Using MACE-MPA-0+D3(BJ) in MACE, we search for the strain along [001] under uniaxial stress that gives Ca4Bi2O (I4/mmm) a volume per atom of 26.2 Å³, within a tolerance of 0.1 Å³. Only the settings -3, -1.5, 0, +1.5 and +3 % can actually be computed here.

The first run, at −3 %, gives 25.7 Å³. So far the result is too low. We know that stretching a crystal usually gives it more volume. That points us to 0 %, and this run gives 26.1 Å³. This is within the tolerance, and no further runs are needed.